The target is a transverse speed of sound of 4.1 km/s, with a tolerance of 0.2 km/s. The candidates are 12 crystals that contain silicon. The transverse speed of sound comes from r2SCAN calculations in VASP 6.6.1, one crystal at a time.

For each candidate, the volume per atom is known from earlier calculations. The values follow.

| candidate | structure | volume per atom (Å³) |
|---|---|---|
| PtSi | Pnma | 15.1 |
| AlSiCN | P3m1 | 10.4 |
| Be2SiSnSbAs3 | P1 | 22.0 |
| Ge2SiN4 | spinel | 9.4 |
| Si5GeSn2 | P-42m | 23.8 |
| SrSi2 | I4_1/amd | 22.8 |
| Si3Ge | P-4m2 | 20.7 |
| CdCuAgSiSe4 | I-4 | 24.0 |
| Be2SiSnSb3As | P1 | 24.9 |
| SiGe | wurtzite | 21.4 |
| SiGe | P6_3mc | 21.3 |
| CaSiO3 | cubic perovskite | 9.1 |

Earlier results for crystals that contain silicon show that a larger volume per atom mostly goes with a lower transverse speed of sound. This guides the choice of candidates.

The search starts with Be2SiSnSb3As. The result is 2.9 km/s.

This is too low. A crystal with a smaller volume per atom is next: Si3Ge, with 20.7 Å³. It gives 4.6 km/s.

A straight line through the last two results puts the target at a volume per atom of about 21.9 Å³. Of the candidates left, Be2SiSnSbAs3 comes nearest, with 22.0 Å³. It gives 3.2 km/s.

A linear estimate from the last two results gives a volume per atom of about 21.2 Å³. The closest remaining candidate is SiGe (P6_3mc), at 21.3 Å³. The result is 4.0 km/s.

The crystal meets the target. No further candidates are needed.